One at a time, 12 crystals that contain zinc are calculated with PBEsol in GPAW 26.7.0 until one has a minimum direct gap of 2.349 eV, within 0.100 eV. The crystal structures come from an earlier relaxation with PBE. The mean atomic mass of each candidate is already known:

\begin{tabular}{lr}
\hline
candidate & mean atomic mass (u) \\
\hline
MgZn2HgTe4 (P-4m2) & 108.3 \\
MgZnW2O8 (P2) & 48.8 \\
MgZn2O3 (Cm) & 33.8 \\
ZnSO4 (I-4) & 26.9 \\
MgZnIn4O8 (F-43m) & 48.4 \\
ZnSnO3 (Ibam) & 46.4 \\
Mg2ZnCdSe4 (Pm) & 67.8 \\
MgZn2Cd3S6 (P3m1) & 57.1 \\
Zn2GeP2Br2 (C2) & 60.7 \\
ZrTiZn2O6 (C2/m) & 36.6 \\
Mg2ZnTe2S (P3m1) & 66.9 \\
Zn3SO2 (Cmc2\_1) & 43.4 \\
\hline
\end{tabular}

In earlier results for crystals that contain zinc, mean atomic mass and minimum direct gap mostly move in opposite directions, a higher mean atomic mass coming with lower values of minimum direct gap. The next candidate is chosen accordingly. First comes ZnSnO3, which gives 1.379 eV. Too low. Moving to a lower mean atomic mass, the next candidate is ZnSO4 (26.9 u), which yields 4.960 eV. Linear estimate from the last two results: a mean atomic mass of about 41.1 u. Next is Zn3SO2, nearest at 43.4 u, giving 1.127 eV. A straight line through the last two results puts the target at a mean atomic mass of about 38.1 u. Of the crystals left, ZrTiZn2O6 comes nearest (36.6 u), and it gives 2.412 eV. This crystal is the one looked for, found after four runs.